The question is what biaxial strain in the (0001) plane brings the Fermi velocity of LiNiO2 (R-3m) to 1.63 ×10⁵ m/s, give or take 0.01 ×10⁵ m/s. It is settled by PBEsol calculations in VASP. Crystal structures were relaxed with PBE before these calculations. No setting other than -1.5, -0.75, 0, +0.75 and +1.5 % can be run.

A first run is made at 0 %. It gives 1.60 ×10⁵ m/s. Too low. The direction is not yet known, so a second run is made at −0.75 %. It gives 1.63 ×10⁵ m/s. This is close enough, and the search ends.